Which of 8 crystals of space group Fm-3m that contain bromine has a lattice parameter a of 10.62 Å, within 0.04 Å? We calculated the lattice parameter a with PBEsol in ABINIT, one candidate at a time.

The mean atomic mass of each candidate is known and given in the table.

```json
[
  {"candidate": "K2SeBr6", "mean atomic mass (u)": 71},
  {"candidate": "Rb2SnBr6", "mean atomic mass (u)": 85},
  {"candidate": "Rb3SbBr6", "mean atomic mass (u)": 86},
  {"candidate": "K2TeBrF6", "mean atomic mass (u)": 40},
  {"candidate": "Cs2TeBrF6", "mean atomic mass (u)": 59},
  {"candidate": "Cs2SeBr6", "mean atomic mass (u)": 92},
  {"candidate": "Rb2TeBrF6", "mean atomic mass (u)": 49},
  {"candidate": "Cs2InAgBr6", "mean atomic mass (u)": 97}
]
```

We guided the choice by a trend seen in earlier results for crystals of space group Fm-3m that contain bromine. Those with a higher mean atomic mass mostly show a larger lattice parameter a.

The first candidate is Rb2TeBrF6. Its lattice parameter a is 9.85 Å. The result falls short of the target. Rb2SnBr6, with its higher mean atomic mass of 85 u, gives 10.64 Å. The result is within the tolerance, so the search ends with this crystal after two runs.